For ScAuSn (half-Heusler), we need the share of Sn replaced by Ge at which its effective electron mass comes to 0.590 mₑ within 0.006 mₑ. We find it with SCAN runs in VASP 6.6.1. Runs can only be done at 0, 25, 50, 75 and 100 %.

The first run, at 25 %, gives 0.575 mₑ. This lies below the target. A second run at 0 % sets the direction and gives 0.549 mₑ. Next, a linear estimate: about 39 %. The nearest available setting is 50 %, and it gives 0.604 mₑ. No setting reaches the target. 25 % and 50 % are neighbours, and 0.590 mₑ lies between their results, yet neither falls within the tolerance. The closest is 50 %, with 0.604 mₑ, and a straight line between the two results meets the target at about 38 %.